# A search over strain along [100] under uniaxial stress for a chosen mean nearest-neighbour distance of Ba3ZrTi2O9 (Cmmm)

Calculations with rigid-ion Morse in LAMMPS were used to determine at which strain along [100] under uniaxial stress the mean nearest-neighbour distance of Ba3ZrTi2O9 (Cmmm) came to 2.1579 Å, within 0.0010 Å. Only the settings -3, -1.5, 0, +1.5 and +3 % were available for the runs.

The search began at 0 %, which gave 2.1619 Å. The result up to this point had been too high. As stretching a crystal usually moves its atoms apart, -3 % lay on the side that should correct this, and it gave 2.1443 Å.

Because the target was enclosed by the results at -3 % and 0 %, the next run was made in between, at -1.5 %, giving 2.1555 Å. The target of 2.1579 Å lay between the results for -1.5 % and 0 %, which were neighbouring settings, but neither result was within the tolerance. The closer of the two was -1.5 %, with 2.1555 Å. A straight line between the two results reached the target at about -0.9 %.